# Finding the biaxial strain in the (010) plane at which V2CdO6 (C2/m) reaches a target band gap

To find the biaxial strain in the (010) plane that brings the band gap of V2CdO6 (C2/m) to 2.39 eV (tolerance 0.01 eV), we ran a series of revPBE calculations in GPAW. Structural relaxation had been carried out beforehand with PBEsol. Only the settings 0, +1, +2 and +3 % are accessible in the present set of runs.

At 0 %, the initial calculation yields 2.17 eV.
+1 % was tried next, because the first run, made at the end of the range of settings, gave a value that was too low and left candidates on one side only. It gave 2.24 eV.
From a straight line through the two most recent points, the target lies at roughly +3.1 %. At +3 %, the closest setting available, we obtain 2.39 eV.
Since this result is within the tolerance, no further runs were needed. In total, the search took three runs.